Among 12 crystals that contain manganese, the search looks for a density of 9.488 g/cm³, within 0.200 g/cm³. Each candidate receives its own calculation with PBEsol in VASP 6.6.1. The following table lists the mean atomic mass of each candidate, which is already known.

```
candidate           mean atomic mass (u)
MnHO2 (I4/m)                          22
CeMnSbO (P4/nmm)                      83
Mn3Ga (Cu3Au type)                    59
MnAu (P4/nmm)                        126
MnFe2NiB2 (Cmm2)                      41
MnFe6Co5 (Pmmm)                       57
Na2Mn2AsP (P4mm)                      44
Mn5Co3 (I4/mmm)                       56
Mn3Fe6SiGe2 (Immm)                    56
MnNi2P (Heusler)                      51
MnSO4 (Cmcm)                          25
Mn2NiAuSb2 (P-62m)                   102
```

The search relies on a trend from earlier results for crystals that contain manganese: where the mean atomic mass is higher, the density is mostly higher as well.

1. The first candidate is MnNi2P. Its density is 7.671 g/cm³.
2. The result falls short of the target. The search moves to a higher mean atomic mass and takes Mn3Ga (59 u), which gives 8.477 g/cm³.
3. That is too low, so the next candidate has a higher mean atomic mass: CeMnSbO, with a mean atomic mass of 83 u. It gives 7.799 g/cm³.
4. The result for CeMnSbO moves away from the target, against the rule of thumb, so the mean atomic mass does not settle the matter alone. Since the value lies below the target, the search picks Mn2NiAuSb2, whose mean atomic mass of 102 u is higher. It gives 9.473 g/cm³.

This crystal meets the target of 9.488 g/cm³, so no further candidate follows.